The question is which of 10 crystals that contain niobium has a density of states near the Fermi level of 0.61 states/eV per atom, within 0.02 states/eV per atom. The density of states near the Fermi level is calculated for one candidate at a time with PBEsol in CP2K. Earlier calculations give the volume per atom for every candidate, listed below.

| candidate | structure | volume per atom (Å³) |
|---|---|---|
| Ta3NbP4 | Pmmm | 15.84 |
| NbWC2 | Pmm2 | 10.86 |
| NbTe | NiAs type | 21.47 |
| Hf2Nb | P-3m1 | 20.86 |
| Nb5Ge2SnC2 | R3m | 17.81 |
| SrNbO3 | I4/mcm | 13.14 |
| Nb2MoSi4Ge2 | Cm | 14.85 |
| NbVCO | R3m | 10.24 |
| TaNbC2 | R-3m | 10.94 |
| NbRu | P4/mmm | 15.64 |

Earlier results show that, for crystals that contain niobium, those with a larger volume per atom mostly have a higher density of states near the Fermi level. The choice of candidates follows this.

For the first calculation I took TaNbC2. The result is 0.33 states/eV per atom. Since the result is too low, I moved to a crystal with a larger volume per atom, namely Nb2MoSi4Ge2 (14.85 Å³), which gives 0.30 states/eV per atom. Nb2MoSi4Ge2 does not follow the rule of thumb: its result is further from the target. So other factors besides the volume per atom play a role. Since the result is too low, I moved to a crystal with a larger volume per atom, namely Nb5Ge2SnC2 (17.81 Å³), which gives 0.73 states/eV per atom. A linear estimate based on the last two results points to a volume per atom of around 16.98 Å³. I took Ta3NbP4, whose volume per atom of 15.84 Å³ is closest, and got 0.62 states/eV per atom. So Ta3NbP4 is the answer, with 0.62 states/eV per atom. In total this needed four runs.